Which share of Lu replaced by Hf gives LuB2 (P6/mmm) a lattice parameter a of 3.1721 Å, to within 0.0020 Å? This is determined by calculations with PET-OMAD-S in UPET 0.3.1. No settings other than 0, 33.3, 66.7 and 100 % can be run.

At 100 %, the result is 3.1271 Å. Because the first run sat at the edge of the range and its value was too low, the search can only move in one direction. 33.3 % is next and yields 3.1562 Å. The direction was right, but the step was too short. Continuing to 0 % gives 3.1714 Å. This matches the target within tolerance. Three runs in total.

The following table gives all runs in the order in which they were carried out.

| share replaced (%) | a (Å) |
|---|---|
| 100 | 3.1271 |
| 33.3 | 3.1562 |
| 0 | 3.1714 |